Target: an effective electron mass of 0.08 mₑ, with a tolerance of 0.01 mₑ. Candidates: 9 crystals that contain arsenic. Each is calculated in turn with HSE06 in VASP.

The table below lists the band gap for each candidate, taken from earlier calculations.

```
candidate      structure  band gap (eV)
NaMg4As2P         P4/mmm            1.4
CdGeAs2            I-42d            0.5
ZnSnAsP              P-4            1.2
In6AsN5             P31m            0.4
Al2AgAsSe2         I-4m2            1.9
CaInAsO           P6_3mc            1.6
Ba2TaAsO6          Fm-3m            3.3
BeCdGe2As4           I-4            1.0
NbRuAs      half-Heusler            1.0
```

For crystals that contain arsenic, earlier results show that the effective electron mass is mostly larger where the band gap is larger. We let this guide the search.

Candidate one: CaInAsO. Result: 0.17 mₑ. That result is too high, so a crystal with a smaller band gap comes next: ZnSnAsP, whose band gap is 1.2 eV. It gives 0.07 mₑ. This is the crystal we were looking for, so the search ends here.